We want the mean nearest-neighbour distance of GaInCuAgSe4 (I-4) to be 2.4505 Å, within 0.0008 Å, and vary the biaxial strain in the (100) plane to get there. The calculations use SOGGA in VASP 6.6.1. Possible runs are restricted to the settings 0, +1, +2 and +3 %.

The first run, at +1 %, gives 2.4453 Å. Current value: too low. Because stretching a crystal usually moves its atoms apart, the search moves toward +3 %. Result: 2.4557 Å.

Drawing a straight line through the last two points puts the target near +2.0 %. We run at +2 %, the closest setting, and get 2.4503 Å. That is close enough to the target 2.4505 Å, and the search ends after three runs.